We sought the share of Sc replaced by Al at which the density of ScRu (CsCl type) reaches 7.30 g/cm³, within 0.03 g/cm³, using PBE calculations in VASP. Runs can be carried out only at 0, 33.3, 66.7 and 100 %, with no intermediate settings.

The search starts at 100 % with a result of 7.85 g/cm³. With the first run placed at one end of the range of settings and its result too high, all remaining candidates lie on a single side. Among them, 33.3 % comes next, and it gives 7.48 g/cm³.

From a straight line through the last two points, the target should lie at roughly 1 %. The run at 0 %, the nearest setting available, yields 7.31 g/cm³. Since this is within the tolerance, the search is complete after three runs.